It is to be found which of 14 films with (11-20) faces that contain nitrogen reaches an electron affinity of 3.9 eV to within 0.1 eV. For this, HSE06@PBE calculations in GPAW 26.7.0 are run on one candidate at a time. Before the values were calculated, the structures were relaxed with PBE. The following table lists the band gap of the candidates, taken from earlier calculations.

| candidate | crystal structure | film | band gap (eV) |
|---|---|---|---|
| ZnSiN2(11-20) | P3m1 | 13.8 Å | 2.3 |
| Al2InN3(11-20) | – | 10 Å, In at the surface | 2.2 |
| AlGaInN3(11-20) | P3m1 | 4.9 Å | 1.7 |
| Al5B5As2N8(11-20) | – | 7 Å, As at the surface | 2.4 |
| GaInN2(11-20) | R3m | 8.5 Å | 1.4 |
| Ga5In10As11N4(11-20) | – | 11 Å, N at the surface | 0.4 |
| MgGeN2(11-20) | P3m1 | 4.9 Å | 1.9 |
| Ca2NCl(11-20) | P-3m1 | 3.6 Å | 1.8 |
| Al3B3SbN5(11-20) | – | 9 Å, Sb at the surface | 1.9 |
| AlGaIn2N4(11-20) | P3m1 | 5.1 Å | 1.5 |
| Al3B3PN5(11-20) | – | 9 Å, P at the surface | 2.9 |
| AlBPN(11-20) | P3m1 | 11.1 Å | 2.3 |
| AlBN2(11-20) | P3m1 | 5.7 Å | 3.5 |
| AlN(11-20) | – | 11 Å, Al at the surface | 4.2 |

In choosing candidates, use is made of earlier results for films with (11-20) faces that contain nitrogen, in which a smaller electron affinity was mostly found where the band gap was larger.

A first calculation was made for MgGeN2(11-20), giving 4.2 eV. Since the result was too high, Al2InN3(11-20) was chosen next for its larger band gap of 2.2 eV. A value of 3.9 eV was obtained. This crystal is therefore taken to be the one sought, and the search is concluded after two runs.